The question is at which thickness of a film with (11-20) faces the work function of ZrNbC2 (R-3m) reaches 3.52 eV, within 0.01 eV. Calculations with PBE in GPAW answer it. Runs could be performed at 4.9, 6.5, 8.1 and 9.7 Å and at no other settings.

At 9.7 Å, the first run yields 3.47 eV. The first run, at the extreme end of the available settings, gives a value below the target, so only the settings on one side remain. The next is 6.5 Å, which gives 3.52 eV. The search thus ends after two runs, the target of 3.52 eV being met within the tolerance.